Calculations with PBEsol in Quantum ESPRESSO 7.5 are used to find which of 11 crystals of space group I4mm has a formation energy of -1.782 eV/atom. Candidates are taken one by one, and a deviation of up to 0.080 eV/atom is accepted. The table below gives the mean atomic mass of each candidate, known in advance.

```
candidate   mean atomic mass (u)
HfTi3NbN5                   48.5
WMoO5                       51.4
BaHfNiO4                    62.6
RbNaNiF4                    34.7
TiW2Si5Ge                   69.8
BaCuPbO4                    67.4
BaHfCuO4                    63.3
ZrPtGe3S7                   60.7
YSc3GaN5                    36.4
Ca3HfTiO7                   38.2
NbW2Si3Ge3                  84.7
```

In crystals of space group I4mm, as earlier results show, the formation energy mostly rises with the mean atomic mass: a higher mean atomic mass goes with a higher formation energy. This guides the search. For a start, Ca3HfTiO7 is taken. Its formation energy is -3.209 eV/atom. Too low. The search moves to a higher mean atomic mass and takes ZrPtGe3S7 (60.7 u). Its result is -0.307 eV/atom. A linear estimate through the last two points gives a mean atomic mass of about 49.3 u. The nearest candidate still untried is HfTi3NbN5, at 48.5 u, and it gives -1.802 eV/atom. The result meets the target value -1.782 eV/atom. This crystal is the one sought, found after three runs.